Solution: the share of Si replaced by Al needed for a given lattice parameter a of Si7Ge (Cm)

At which share of Si replaced by Al does the lattice parameter a of Si7Ge (Cm) reach 14.424 Å, within 0.020 Å? Calculations with PBEsol in GPAW 26.7.0 answer this. Keep in mind that the crystal can be computed at 0, 3.57, 7.14 and 14.29 % only.

The first run, at 7.14 %, gives 14.530 Å.

This is too high, and a single run does not show which way to go, so a second run is made at 3.57 %. It gives 14.433 Å.

This meets the target of 14.424 Å within the tolerance, and the search ends.